The task is to pick out, from 12 films with (100) faces, one that has an ionisation energy of 6.5 eV within 0.1 eV. We calculate the ionisation energy for a single candidate at a time with LDA, run in CP2K.

The table below lists the band gap of all candidates, taken from calculations done earlier.

| candidate | crystal structure | film | band gap (eV) |
|---|---|---|---|
| SiGe4(100) | C2/m | 11.4 Å, H-capped | 1.046 |
| TiSiO4(100) | Cmmm | 12.6 Å | 1.105 |
| Ga2O3(100) | C2/m | 12.1 Å | 2.193 |
| HgSO4(100) | Pmn2_1 | 13.1 Å | 1.466 |
| Sc2GeS4(100) | I-4m2 | 5.2 Å | 0.857 |
| KLaTi2O6(100) | I-42m | 8.2 Å | 2.335 |
| Zn5TeS4(100) | I-4m2 | 7.7 Å | 1.454 |
| GaIn2N3(100) | Cmc2_1 | 10.4 Å | 0.572 |
| Si2Ge2SnC(100) | Imm2 | 3.8 Å | 0.883 |
| AlGaO3(100) | C2/m | 11.8 Å | 3.336 |
| LaAlO3(100) | I4/mcm | 8.1 Å | 3.659 |
| SiO2(100) | – | 8 Å, O at the surface | 6.753 |

A helpful pattern comes from earlier results for films with (100) faces: when the band gap is larger, the ionisation energy is mostly higher too. We use this to decide where to look. The first candidate is SiO2(100), and the calculation gives an ionisation energy of 8.7 eV. This is too high, so we next try a crystal with a smaller band gap: LaAlO3(100), whose band gap is 3.659 eV. It gives 6.5 eV. So this is the crystal we were looking for, with a result close enough to 6.5 eV. The search took two runs.